The goal is to find, among 8 crystals that contain tin, one with a maximum zone-centre phonon frequency without LO shift of 734.04 cm⁻¹ to within 20.00 cm⁻¹. We compute the maximum zone-centre phonon frequency without LO shift candidate by candidate, using PET-OMAD-S in UPET 0.3.1. Earlier calculations have the volume per atom for all the candidates, listed below.

| candidate | structure | volume per atom (Å³) |
|---|---|---|
| AlSnBrN2 | I-4m2 | 15.5 |
| Si4Ge4SnC | R3m | 20.1 |
| TiSnAs2Te2 | Imm2 | 22.8 |
| Sr2Sn | Pnma | 36.5 |
| SnTe2 | CdI2 type | 29.9 |
| Ge4SnPb | I-4m2 | 27.6 |
| Sn4S5 | I4/m | 23.7 |
| Si4Ge5Sn | R3m | 22.5 |

Here is what guides the choice: among crystals that contain tin, a larger volume per atom mostly goes with a lower maximum zone-centre phonon frequency without LO shift, going by earlier results.

Starting with Ge4SnPb, we get a maximum zone-centre phonon frequency without LO shift of 234.29 cm⁻¹. This undershoots. The search turns to AlSnBrN2, whose volume per atom is smaller at 15.5 Å³. The result is 827.01 cm⁻¹. That is too high, so a crystal with a larger volume per atom comes next: Si4Ge4SnC, with a volume per atom of 20.1 Å³. It gives 728.01 cm⁻¹. So the search is over, since this crystal is the one being looked for.